# Locating a wanted maximum zone-centre phonon frequency without LO shift among crystals of space group P4/mmm

The task is to find which of 11 crystals of space group P4/mmm has a maximum zone-centre phonon frequency without LO shift of 407.8 cm⁻¹, to within 10.0 cm⁻¹. Calculations with PET-OMat-S in UPET 0.3.1 give the maximum zone-centre phonon frequency without LO shift of one candidate at a time. The table below collects the volume per atom of every candidate, taken from earlier calculations.

```
candidate,volume per atom (Å³)
Fe2CoPd5,14.11
GaInSb2,26.72
InCu2Au,15.80
Ti2MnRh,14.00
CoMoSi2,12.53
TiCrN2,9.24
Lu2Al8Co,17.46
BeFeCo2,10.12
CoMo3,14.65
In4CoPd,21.23
MgTaPt2,16.17
```

The choice follows a trend from earlier results for crystals of space group P4/mmm: those with a larger volume per atom mostly have a lower maximum zone-centre phonon frequency without LO shift.

First in line is MgTaPt2, with a calculated maximum zone-centre phonon frequency without LO shift of 289.1 cm⁻¹. Since the value is too low, the search moves to BeFeCo2, whose volume per atom is smaller at 10.12 Å³. Its result is 420.2 cm⁻¹. To bring the result down, the next candidate is CoMoSi2, whose volume per atom of 12.53 Å³ is larger. It gives 404.2 cm⁻¹. With this result, the search has found the crystal it looks for.